Ga3AlAs4 (P3m1): ionisation energy against thickness of a film with (11-20) faces

At which thickness of a film with (11-20) faces does the ionisation energy of Ga3AlAs4 (P3m1) reach 5.55 eV, to within 0.02 eV? Calculations with r2SCAN in GPAW 26.7.0 answer this. Calculations are limited to 4, 6, 8 and 10 Å.

First run at 10 Å: the result is 5.47 eV. Since the first run sat at the edge of the available settings and its value was too low, the remaining settings all lie on one side. Of these, 8 Å is tried next and gives 5.55 eV. This is close enough, and the search ends.